Among 9 crystals that contain rhodium, we searched for one with a density of 7.414 g/cm³, within 0.200 g/cm³, calculating the density with vdW-DF-cx in SIESTA for one candidate at a time. The mean atomic mass, already known for every candidate, is listed in the following table.

```
candidate	mean atomic mass (u)
Li2InRh (F-43m)	57.90
LiGa2Rh (Heusler)	62.32
TaRhWMo (F-43m)	140.91
Rh2P (antifluorite)	78.93
FeRh (CsCl type)	79.38
Rh2Sb (antifluorite)	109.19
LiAl2Rh (Heusler)	40.95
NbRhGe (half-Heusler)	89.48
LiIn2Rh (Heusler)	84.87
```

Previous results on crystals that contain rhodium showed the mean atomic mass and the density mostly rising together, those with a higher mean atomic mass having a higher density. This guided the search. First, 6.154 g/cm³ was obtained for Li2InRh. The value lay below the target, and the search moved to a higher mean atomic mass. The candidate Rh2P, with a mean atomic mass of 78.93 u, gave 9.355 g/cm³. Drawing a straight line through the last two results gave an estimated mean atomic mass of about 66.18 u. The closest remaining candidate was LiGa2Rh, with 62.32 u, which gave 7.459 g/cm³. This crystal was accordingly the one sought, and no further candidates were examined after three runs.